The task was to find, by calculation with PBE in the unnamed plane-wave code, the share of O replaced by S at which YCd4SbO4 (P4/mmm) has a lattice parameter a of 5.09 Å within 0.03 Å. I should say that runs are possible at 0, 25, 50 and 100 % and at nothing in between.

At 100 %, the first calculation gave 5.40 Å. Next comes 50 %, with a result of 5.10 Å. The reason for this choice is that the first run, at an end of the available settings, gave a value that was too high, which leaves only one side open. That meets the target within the tolerance, so there was no need to go further. In all, the search used two runs.